### MgSiO3 (R3c): setting the mean nearest-neighbour distance by adjusting the strain along [0001] under uniaxial stress

The question was at which strain along [0001] under uniaxial stress the mean nearest-neighbour distance of MgSiO3 (R3c) reaches 1.820 Å, to within 0.002 Å. I've tried to answer it with rigid-ion Morse calculations in LAMMPS 22 Jul 2025. I should mention that I'm limited to -3, -1.5, 0, +1.5 and +3 %, and runs at any other setting aren't possible.

At +1.5 %, the starting point, the result was 1.794 Å. This falls short of the target. With only one point it is unclear in which direction to move, so the next run was at 0 %, which gave 1.804 Å.

A linear estimate from the last two points puts the target at roughly −2.4 %, so the next run was at −3 %, the closest available setting, giving 1.820 Å. That falls within the tolerance, so no further runs were needed.